Finding the pressure that sets the density of NaNO3 (R-3c)

We seek the pressure that brings the density of NaNO3 (R-3c) to 2.46 g/cm³. The tolerance is 0.02 g/cm³. Calculations use r2SCAN in VASP 6.6.1. Calculations are available only at 0, 2, 4, 6 and 8 GPa.

A first run at 4 GPa yields 2.58 g/cm³.

The current result is too high. It is known that pressure raises the density. The search therefore moves to 2 GPa, which gives 2.47 g/cm³.

The tolerance is met, and the search ends here.